The aim is to find, among 9 crystals that contain germanium, one with a minimum direct gap of 3.4 eV, within 0.1 eV. Candidates are calculated one after the other with RPBE in GPAW. All calculations start from structures relaxed earlier with PBEsol. The candidates and their known mean atomic masses:

| candidate | mean atomic mass (u) |
|---|---|
| ZrHfGeO6 (P3m1) | 48.70 |
| SiGe5N8 (R-3m) | 35.95 |
| Mg2TiGeO6 (R3) | 26.51 |
| Mg4SiGeO8 (P3m1) | 23.28 |
| In2GeSnO7 (Cm) | 48.45 |
| Ge2Bi2Te4Se (Cm) | 128.07 |
| HfIn2GeO7 (Cm) | 53.89 |
| ZrGeO4 (Pc) | 37.98 |
| TiGe3O6 (P4/mmm) | 36.18 |

Previous results on crystals that contain germanium indicate that the minimum direct gap is mostly smaller when the mean atomic mass is higher. This trend directs the search. For TiGe3O6, the first candidate, the minimum direct gap is 2.0 eV. Too low. A crystal with a lower mean atomic mass is chosen, Mg4SiGeO8 (23.28 u), and gives 4.2 eV. A straight line through the two latest results gives a mean atomic mass of about 27.97 u. Mg2TiGeO6 comes nearest with 26.51 u, and its result is 3.4 eV. With this result inside the tolerance, the crystal is identified and the search is complete after three runs.